I search for the biaxial strain in the (0001) plane that gives TaV2MoP4 (P-6m2) a volume per atom of 14.13 Å³, within 0.03 Å³. The runs use PBE in VASP 6.6.1. Keep in mind that the setup allows -3, -2, -1 and 0 % and nothing else.

I start at 0 % and get 14.33 Å³.

At this point the result is too high, and stretching a crystal usually gives it more volume. That points to -1 %, and the run there gives 14.15 Å³.

This lies within the tolerance, so I stop the search.